Problem: from 11 crystals of four elements, find a crystal with a volume per atom of 35.6 Å³ (tolerance 0.7 Å³). The volume per atom is computed with r2SCAN+rVV10 in VASP for one candidate at a time.

The following table gives the known mean atomic mass of every candidate.

| candidate | structure | mean atomic mass (u) |
|---|---|---|
| ScIn2Bi2As | P-6m2 | 127.91 |
| Ga2InSbP2 | Imm2 | 73.00 |
| GaB3As2N2 | P3m1 | 35.00 |
| TaSnPbC | P3m1 | 129.72 |
| TaNb2VN4 | Pmm2 | 59.22 |
| Y6ScInN8 | P2/m | 50.33 |
| CrAgP2Se6 | C2 | 69.56 |
| Mg2ZnCu3O6 | Pm | 33.39 |
| AlBSbN | Cm | 43.39 |
| Ga3InSb3As | P3m1 | 95.52 |
| ZrHfTi2O8 | P422 | 41.12 |

Earlier results for crystals of four elements show that those with a higher mean atomic mass mostly have a larger volume per atom. This guides the choice of candidates. The search begins with GaB3As2N2, and the result is 13.4 Å³. The value is too low. Moving to a higher mean atomic mass, we calculate ScIn2Bi2As, whose mean atomic mass is 127.91 u, and obtain 35.1 Å³. The search ends here after two runs: this crystal meets the target.